Search over biaxial strain in the (010) plane for a set minimum direct gap of Cs3Rb2KBr3Cl3 (Cmm2)

Search for the biaxial strain in the (010) plane that brings the minimum direct gap of Cs3Rb2KBr3Cl3 (Cmm2) to 4.32 eV, within 0.01 eV, using PBE calculations in Quantum ESPRESSO. Possible settings for the runs: 0, +1.2, +2.4 and +3.6 % only.

Began at +3.6 % and got 4.06 eV.
A value below the target at the end of the range leaves only one direction open. The run with +1.2 % comes next and gives 4.23 eV.
The last two runs, joined by a straight line, meet the target at roughly −0.1 %. Using 0 %, the nearest available, gives 4.31 eV.
This is close enough to 4.32 eV, so the search ends here, after three runs.